We sought the biaxial strain in the (0001) plane at which the c-axis phonon-limited resistivity at 300 K of WC (WC type) reached 22.8 μΩ cm to within 0.5 μΩ cm, using r2SCAN calculations in the unnamed plane-wave code. The search was limited to the settings for which runs were possible, namely 0, +1, +2 and +3 %.

At 0 %, the first result was 12.6 μΩ cm.

With the first run at one end of the range and its value too low, the remaining settings all lay on one side. We ran +2 % next and obtained 18.8 μΩ cm.

From a straight line through the last two points, the target lay at about +3.3 %. The run at +3 %, the nearest setting, gave 22.5 μΩ cm.

That result lay close enough to the target of 22.8 μΩ cm, so no further runs were made.